# Search over isotropic strain for a chosen volume per atom of ScAl3 (Cu3Au type)

A volume per atom of 18.64 Å³, within 0.08 Å³, is targeted for ScAl3 (Cu3Au type) by varying the isotropic strain. All runs were made in the unnamed code with PBE. Only a fixed set of settings can be used for the runs, namely 0, +0.6, +1.2, +1.8, +2.4 and +3 %.

At +0.6 %, a value of 17.63 Å³ is obtained.

The value so far is too low. Since a stretched lattice has more volume per atom, the next run uses +2.4 %, which gives 18.59 Å³.

This falls within the tolerance, so the search is complete after two runs.